## Reaching a set density of states near the Fermi level in Co3Ir (P-6m2) by varying the biaxial strain in the (0001) plane

Goal: find the biaxial strain in the (0001) plane at which Co3Ir (P-6m2) has a density of states near the Fermi level of 1.398 states/eV per atom (±0.006 states/eV per atom). All runs used LDA in GPAW. Relaxation was done separately, with PBEsol. Runs are only available at -2, -1, 0, +1 and +2 %.

Starting at 0 %: 1.344 states/eV per atom. That is too low, and one run doesn't tell which way to go, so I tried +1 %: 1.371 states/eV per atom. A linear estimate from the last two runs points to about +2.0 %, so I ran the nearest setting, +2 %: 1.396 states/eV per atom. This is within the tolerance, and the search is done.